We look for the pressure that gives Al2GaAs3 (Imm2) a refractive index of 3.222, within 0.005, using PBEsol calculations in VASP 6.6.1. You may choose from 0, 1.5, 3, 4.5 and 6 GPa, and no other settings are possible.

The first run, at 0 GPa, gives 3.278. Since the starting setting was an extreme one and its result came out too high, the search can only move in one direction. Trying 1.5 GPa gives 3.248. A straight line through the last two runs reaches the target at about 2.8 GPa. The nearest available setting is 3 GPa, which gives 3.224. With this, the result is within the tolerance and we stop after three runs.